Calculations with GFN1-xTB in tblite are used to determine the pressure at which GeC (P3m1) has a volume per atom of 11.518 Å³, to within 0.100 Å³. Calculations are available only at the following settings: 0, 5, 10 and 20 GPa.

We begin at 0 GPa, where the calculation yields 12.424 Å³. The current value is too high, and the physics offers a clear guide here: pressure lowers the volume per atom. Following this, the search turns to 5 GPa, where the value is 12.065 Å³. A linear estimate from the last two results places the target near 12.6 GPa. We therefore run at 10 GPa, the closest available setting, and obtain 11.755 Å³. The value approached the target but did not reach it. Moving on to 20 GPa, the result is 11.243 Å³. Between the adjacent settings 10 GPa and 20 GPa, the results enclose the target of 11.518 Å³, but each lies outside the tolerance, so no setting qualifies. The closest result, 11.755 Å³, comes from 10 GPa. A linear estimate puts the crossing at about 14.6 GPa.